A target ionisation energy among films that contain niobium

Among 12 films that contain niobium, which one has an ionisation energy of 5.70 eV, within 0.20 eV? We calculate the ionisation energy one candidate at a time with r2SCAN in the unnamed plane-wave code.

To start with, this is the band gap of each candidate from earlier calculations:

| candidate | crystal structure | film | band gap (eV) |
|---|---|---|---|
| MgTaNbO6(100) | P-42_1m | 4.7 Å | 3.5 |
| NbRuSb(110) | half-Heusler | 8.7 Å | 0.2 |
| Nb2Cu3O8(001) | P-1 | 5.8 Å | 0.5 |
| NaNbO3(11-20) | R3c | 5.5 Å | 3.8 |
| YNbO4(010) | C2/c | 10.9 Å | 3.9 |
| NbVO4(110) | I4_1md | 9.4 Å | 0.4 |
| LiNbO3(11-20) | R3c | 5.2 Å | 3.8 |
| HfNbO4(010) | Pmmn | 7.2 Å | 0.2 |
| Li2NbBiO6(11-20) | R-3 | 7.9 Å | 1.5 |
| Nb2O5(010) | Pmmn | 19.3 Å | 1.7 |
| LiNbO2(11-20) | P6_3/mmc | 5.7 Å | 0.2 |
| Li2Nb2SeO5(10-11) | – | 9 Å, Se at the surface | 2.5 |

So, going by earlier results for films that contain niobium, a larger band gap mostly means a higher ionisation energy, and that is how the candidate is chosen.

1. The first calculation is for Nb2O5(010), and the result is 6.09 eV.
2. We're above the target, so we pick Li2NbBiO6(11-20), whose band gap of 1.5 eV is smaller. That gives 7.36 eV.
3. The rule of thumb let us down with Li2NbBiO6(11-20), whose result moved away from the target. The band gap is only part of the picture, and we continue. We're above the target, so we pick NbRuSb(110), whose band gap of 0.2 eV is smaller. That gives 4.27 eV.
4. A straight line through the last two results puts the target at a band gap of about 0.8 eV. Among the candidates left, Nb2Cu3O8(001) comes nearest with 0.5 eV, and it gives 6.61 eV.
5. Following a straight line through the last two results lands at a band gap near 0.4 eV. NbVO4(110), at 0.4 eV, is the nearest remaining match, and it gives 5.67 eV.

So this is the crystal we were looking for.